An electron affinity of 4.344 eV, within 0.070 eV, is looked for among 14 films with (110) faces that contain sulfur. Candidates are calculated singly with LDA in GPAW 26.7.0. The crystal structures had been relaxed with PBEsol before these calculations.

For reference, band gap is listed below for all candidates, taken from calculations made earlier.

| candidate | crystal structure | film | band gap (eV) |
|---|---|---|---|
| Hf3Sn3Se2S10(110) | – | 8 Å, Se at the surface | 0.7 |
| Hf3Sn3S10O2(110) | – | 8 Å, O at the surface | 0.7 |
| HfSnS4(110) | – | 8 Å, S at the surface | 0.8 |
| SnS(110) | Pnma | 7.5 Å | 1.0 |
| Zn2SeS(110) | – | 8 Å, S at the surface | 1.9 |
| CuInS2(110) | I-42d | 5.8 Å | 0.9 |
| Hf3Sn3Te2S10(110) | – | 8 Å, Te at the surface | 0.3 |
| Pb2SeS(110) | P4mm | 15.3 Å | 0.6 |
| Cd2SeS(110) | P4/mmm | 5.5 Å | 0.5 |
| Hg2SeS(110) | Pmc2_1 | 11.0 Å | 0.4 |
| ZnS(110) | zinc blende | 9.5 Å | 2.3 |
| HgS(110) | – | 12 Å, S at the surface | 0.4 |
| RbInS2(110) | I-42d | 10.4 Å | 1.9 |
| TiSnS4(110) | Imma | 12.5 Å | 0.4 |

The candidates were chosen with the help of a trend seen in earlier results for films with (110) faces that contain sulfur: where the band gap is larger, the electron affinity is mostly smaller.

1. The search is started with ZnS(110). Its electron affinity is found to be 3.929 eV.
2. With the result below the target, Zn2SeS(110) is calculated next, as its band gap of 1.9 eV is smaller. This yields 4.232 eV.
3. Since the value is too low, a smaller band gap is looked for. SnS(110) (1.0 eV) is chosen and gives 4.378 eV.

This crystal matches the target of 4.344 eV within the tolerance and is taken as the result of the search.